Target: an elastic constant C11 of 94 GPa, within 6 GPa. Candidates: 13 crystals that contain magnesium. Each is calculated with MACE-MPA-0 in MACE 0.3.16, one at a time. The formation energy of each candidate is known from earlier calculations:

| candidate | formation energy (eV/atom) |
|---|---|
| Mg2GaIn3O8 (R-3m) | -2.07 |
| Mg5Se2S3 (R3m) | -1.34 |
| MgAl (R-3m) | 0.03 |
| LiMg2InS4 (I-42m) | -1.19 |
| Mg2BeSeS2 (P3m1) | -1.09 |
| MgZn8CdO10 (P3m1) | -1.63 |
| Mg2ZnS3 (P3m1) | -1.21 |
| Mg6ZnS7 (I-4m2) | -1.33 |
| MgHfZnSiO6 (R3) | -2.76 |
| Li7Mg (P-6m2) | -0.01 |
| MgSe (rock salt) | -1.25 |
| Mg3Zn3Cd2O8 (P3m1) | -1.88 |
| Y2Mg3Bi4 (P-43m) | -0.28 |

Earlier data on crystals that contain magnesium show a trend. A higher formation energy mostly comes with a lower elastic constant C11.

We start with MgSe, which gives 116 GPa.

This is too high. A crystal with a higher formation energy is next: Mg2BeSeS2, with -1.09 eV/atom. It gives 74 GPa.

This is too low. A crystal with a lower formation energy is next: Mg2ZnS3, with -1.21 eV/atom. It gives 96 GPa.

This meets the target of 94 GPa. The search ends here.